**Setting biaxial strain in the (0001) plane so that GaIn4Bi5 (R3m) has the wanted volume per atom**

Target: a volume per atom of 39.60 Å³ for GaIn4Bi5 (R3m), with a tolerance of 0.06 Å³. The setting to vary is the biaxial strain in the (0001) plane, and the calculations use PBE in the unnamed code. Only the settings 0, +0.75, +1.5 and +2.25 % are available, so the search is limited to these values.

Run one is at 0 %. It gives 38.90 Å³.

Our value is too low, and stretching a crystal usually gives it more volume. The search therefore moves to +1.5 %, where we get 39.63 Å³. That is within the tolerance, and the search ends after two runs.